Target: a minimum direct gap of 3.48 eV (within 0.09 eV) among 9 crystals with the wurtzite structure. Candidates are calculated one at a time with AM05 using Elk. The crystal structures were relaxed beforehand with PBEsol. For every candidate the mean atomic mass is available beforehand:

```
candidate  mean atomic mass (u)
GaP                          50
CdS                          72
BN                           12
SiGe                         50
BP                           21
MgO                          20
ZnS                          49
ZnSe                         72
AlP                          29
```

In earlier results for crystals with the wurtzite structure, those whose mean atomic mass is higher mostly have a smaller minimum direct gap. The selection follows this rule, restricted to crystals with the wurtzite structure.

First candidate: GaP, giving 1.35 eV. The result falls short of the target. Next is AlP, whose mean atomic mass is lower at 29 u, and it gives 2.38 eV. The next candidate, MgO, has a lower mean atomic mass of 20 u and gives 3.50 eV. This crystal is the one that was looked for. No further candidates are checked.